# Screening crystals of three elements by Debye temperature

I looked for a crystal among 14 crystals of three elements with a Debye temperature of 156.7 K within 20.0 K, calculating one candidate at a time with PBEsol in the unnamed plane-wave code. For each candidate, the mean nearest-neighbour distance is known from previous calculations:

```
candidate,structure,mean nearest-neighbour distance (Å)
Ce3ZrO8,C2/m,2.25
Cd5HgTe6,P3m1,2.81
Ag4TeSe5,I4/m,2.71
Sc2GaN3,P4/mmm,2.17
LiSc2Co,Heusler,2.75
TaNbP2,Pc,2.51
SrMgSi,P-6m2,2.90
Ga4InN5,R-3m,2.14
WGeC2,P-4m2,2.02
MgCuBi,half-Heusler,2.74
La2CuPd,P4/mmm,3.11
ZrMo3N4,P-3m1,2.17
V6CoRh,Pm-3,2.37
AlCuW,Imma,2.53
```

The choice of candidates rests on earlier results for crystals of three elements: those with a larger mean nearest-neighbour distance mostly have a lower Debye temperature. The search begins with MgCuBi, whose Debye temperature is 247.3 K. That is too high, so the next candidate has a larger mean nearest-neighbour distance: SrMgSi, at 2.90 Å. It gives 319.4 K. Against the rule of thumb, SrMgSi moved the value away from the target. The mean nearest-neighbour distance evidently does not decide alone. I continued from there. Since the value is too high, the next choice is La2CuPd, whose mean nearest-neighbour distance is larger at 3.11 Å. The result is 158.4 K. This is the crystal in question. The search is finished after three runs.